The task is to find the biaxial strain in the (0001) plane that brings the minimum direct gap of ZnSiN2 (R3m) to 0.833 eV, within 0.009 eV. Each run is an LDA calculation in ABINIT. The atomic positions and cells had already been relaxed with PBE. Only the settings -3, -2, -1 and 0 % are open to us.

First run: at 0 %, the result is 0.684 eV. The search starts at the edge of the range of settings. That first value is already too low. So every remaining candidate lies on one side. Next comes −2 %. The result is 0.827 eV. The target was 0.833 eV. This result lies within the tolerance, so we stop after two runs.